Using GPAW with PBE, we search for the pressure that gives TaSiC2 (P6_3mc) a mean nearest-neighbour distance of 1.957 Å, accepting any result within 0.002 Å of this value. Runs are available at 0, 3, 6, 9 and 12 GPa and at no other setting.

The search opens with a run at 0 GPa, which gives 1.970 Å.

As the current result is too high and pressure usually brings the atoms closer together, the search continues on the side this indicates, with 6 GPa. That run gives 1.951 Å.

Drawing a straight line through the two most recent results, we estimate that the target is reached near 4.1 GPa. We therefore run at 3 GPa, the closest available setting, and obtain 1.960 Å.

The search ends without a setting that satisfies the tolerance. Settings 3 GPa and 6 GPa are neighbours and their results enclose the target of 1.957 Å, yet both miss it by more than allowed. Interpolating linearly between them places the target near 4.0 GPa, while the closest actual result, 1.960 Å, belongs to 3 GPa.